Picking one of the crystals of space group P3m1 by its volume per atom

The question: which of 8 crystals of space group P3m1 has a volume per atom of 20.578 Å³, within 0.500 Å³? The volume per atom is calculated with r2SCAN+D3(BJ) in VASP, one candidate at a time.

We already know the mean atomic mass of every candidate. It is listed below:

\begin{tabular}{lr}
\hline
candidate & mean atomic mass (u) \\
\hline
InB2SbN2 & 47.70 \\
Ga8Se5S3 & 65.55 \\
GeSnSeS3 & 61.08 \\
GaBiTeSe2 & 112.85 \\
ZnSiN2 & 30.37 \\
Mo2TeSeS2 & 77.10 \\
Al3B5As8 & 45.90 \\
ZrHfSnS6 & 64.53 \\
\hline
\end{tabular}

The trend holds within crystals of space group P3m1. Earlier results link a higher mean atomic mass to a larger volume per atom in most cases. So the mean atomic mass guides the choice. First candidate: GaBiTeSe2, with a volume per atom of 27.048 Å³. Too high. The next choice is Mo2TeSeS2, whose mean atomic mass is lower, at 77.10 u. Its result is 20.235 Å³. That crystal meets the target of 20.578 Å³. The search ends after two runs.